# Which of the crystals with the fluorite structure that contain hydrogen reaches a target density of states near the Fermi level

Which of 8 crystals with the fluorite structure that contain hydrogen has a density of states near the Fermi level of 0.23 states/eV per atom, within 0.01 states/eV per atom? We calculate the density of states near the Fermi level candidate by candidate with PBEsol in the unnamed plane-wave code. Before the search starts, we list the mean nearest-neighbour distance of each candidate from earlier calculations.

<table>
<tr><th>candidate</th><th>mean nearest-neighbour distance (Å)</th></tr>
<tr><td>LuH2</td><td>2.1469</td></tr>
<tr><td>NbH2</td><td>1.9564</td></tr>
<tr><td>YH2</td><td>2.2312</td></tr>
<tr><td>LaH2</td><td>2.4227</td></tr>
<tr><td>ScH2</td><td>2.0463</td></tr>
<tr><td>TiH2</td><td>1.8949</td></tr>
<tr><td>MoH2</td><td>1.8917</td></tr>
<tr><td>VH2</td><td>1.8031</td></tr>
</table>

Among crystals with the fluorite structure that contain hydrogen, a larger mean nearest-neighbour distance has mostly gone together with a lower density of states near the Fermi level in earlier results, and the search makes use of this.

1. For VH2, the first candidate, we obtain a density of states near the Fermi level of 0.45 states/eV per atom.
2. The result lies above the target. We move to a larger mean nearest-neighbour distance and choose LuH2 (2.1469 Å), which yields 0.19 states/eV per atom.
3. Drawing a straight line through the last two results, we expect the target at a mean nearest-neighbour distance of about 2.0940 Å. The nearest candidate left is ScH2 (2.0463 Å), which yields 0.23 states/eV per atom.

This crystal is the one the search looks for, and the search ends after three runs.